Ionisation energy of films that contain nickel: selection of a candidate

This section searches 10 films that contain nickel for an ionisation energy of 7.6 eV, with a tolerance of 0.2 eV. The ionisation energy of each candidate is computed in turn with GPAW at the PBEsol level.

For each candidate, the band gap is already known from earlier calculations and is shown in the table.

| candidate | crystal structure | film | band gap (eV) |
|---|---|---|---|
| NiWO4(001) | P2/c | 4.9 Å | 0.489 |
| Rb2NiF6(110) | Fm-3m | 5.9 Å | 1.813 |
| LuNiP(110) | half-Heusler | 4.1 Å | 0.163 |
| VNiTe4(010) | P2_1/m | 3.6 Å | 0.182 |
| CsNiCl3(11-20) | P6_3/mmc | 10.6 Å | 0.371 |
| K4NiPtH4(110) | P4/mmm | 5.7 Å | 0.390 |
| Y2Ni2BiSb(11-20) | R3m | 4.5 Å | 0.328 |
| MgTiNi2Bi2(11-20) | R3m | 4.3 Å | 0.278 |
| NaNiO2(100) | C2/m | 5.0 Å | 0.235 |
| CsRbNiF6(110) | F-43m | 9.2 Å | 1.493 |

For films that contain nickel, earlier results indicate that the ionisation energy is mostly higher when the band gap is larger. This rule guided the next choice.

The first candidate is NiWO4(001), with an ionisation energy of 6.5 eV.

The value is under the target. Next is CsRbNiF6(110), whose band gap is larger, at 1.493 eV. The result is 7.5 eV.

The result matches the target of 7.6 eV, so this is the crystal sought. The search took two runs.